In this part we want to find the pressure at which the band gap of Zr3HfS8 (P-4m2) reaches 0.75 eV, within 0.01 eV. To answer this we ran calculations with PBE in CP2K 2026.2. All crystal structures come from an earlier relaxation with PBEsol. The calculations could be done at 0, 1.5, 3 and 6 GPa only.

We started at 0 GPa and got 0.83 eV. The value from the first run, at the extreme setting, was too high. With only one direction left to go, we moved on to 3 GPa. This run gave 0.75 eV. That is within the tolerance, so the search stops here.